A search over biaxial strain in the (001) plane for a chosen strain normal to the plane of Li2FeTe2 (P-4m2)

The aim was to find the biaxial strain in the (001) plane at which the strain normal to the plane of Li2FeTe2 (P-4m2) reached 0.9 %, within 0.1 %. This was done with PBE calculations in GPAW. Runs could be performed only at -1, -0.5, +0.5 and +1 %.

The first value obtained, at -0.5 %, was 0.5 %.

Because a crystal that is stretched in a plane usually gets thinner across it, and the value obtained so far was too low, the appropriate next setting was -1 %. It gave 0.9 %. This met the target within the tolerance, which concluded the search.